**Setting the mean nearest-neighbour distance of BaMoO4 (I4_1/a) by pressure**

The aim is to find the pressure at which BaMoO4 (I4_1/a) has a mean nearest-neighbour distance of 1.9263 Å within 0.0020 Å, using PBEsol calculations in GPAW 26.7.0. Runs are available only at 0, 3, 6 and 12 GPa.

We begin at 3 GPa and obtain 1.9147 Å.

The current value is too low, and pressure usually brings the atoms closer together. This points to 0 GPa as the next setting. It gives 1.9260 Å. The result matches the target of 1.9263 Å within the tolerance, so the search stops after two runs.